# Which of the crystals of three elements has the minimum direct gap we are after?

In this example we search 10 crystals of three elements for one with a minimum direct gap of 0.831 eV, within 0.070 eV. Each candidate's minimum direct gap is calculated in turn with vdW-DF-C09 in SIESTA 5.4.2. Before these calculations, the crystal structures were relaxed with a different method, rev-vdW-DF2. The mean atomic mass is already known for all the candidates. It is listed below.

| candidate | structure | mean atomic mass (u) |
|---|---|---|
| AlBN2 | P-6m2 | 16.45 |
| Mo4Te7Se | Pm | 113.00 |
| SnBi4Te7 | P-3m1 | 153.99 |
| Sc2Ge2Te5 | P-3m1 | 97.02 |
| MgSnO2 | Amm2 | 43.75 |
| Sn2SeS | Pmn2_1 | 87.11 |
| Al3B5N8 | Imm2 | 15.44 |
| Mo2Te3S | Cm | 101.13 |
| MgPbO2 | Amm2 | 65.88 |
| AlBN2 | Amm2 | 16.45 |

In earlier results for crystals of three elements, the mean atomic mass and the minimum direct gap mostly move in opposite directions, with a higher mean atomic mass going with a smaller minimum direct gap. This tells us which candidate to pick. First, AlBN2 (P-6m2): the calculation gives 2.321 eV. That is too high, so we pick a crystal with a higher mean atomic mass: Sc2Ge2Te5, whose mean atomic mass is 97.02 u. It gives 0.743 eV. The last two results define a straight line that reaches the target at a mean atomic mass of about 92.53 u. Sn2SeS, with 87.11 u, is the closest of the remaining crystals, and it gives 0.829 eV. This is close enough, so this crystal is our answer after three runs.